Goal: find the biaxial strain in the (100) plane at which the density of Ti4Al3Mo (Cm) reaches 4.843 g/cm³, within 0.007 g/cm³. We run r2SCAN calculations in VASP. The setup allows runs at -3, -2, -1 and 0 % and at no other settings.

We begin with 0 %, which yields 4.746 g/cm³. We know that stretching a crystal usually lowers its density. With the value too low, the next setting is −1 %, and it returns 4.796 g/cm³. Drawing a straight line through the last two points puts the target near −1.9 %. At −2 %, the nearest option, we obtain 4.842 g/cm³. That is within the tolerance. The search takes three runs in total.

Here are the runs from this entry, in the order they ran.

```
strain (%)  density (g/cm³)
0                     4.746
−1                    4.796
−2                    4.842
```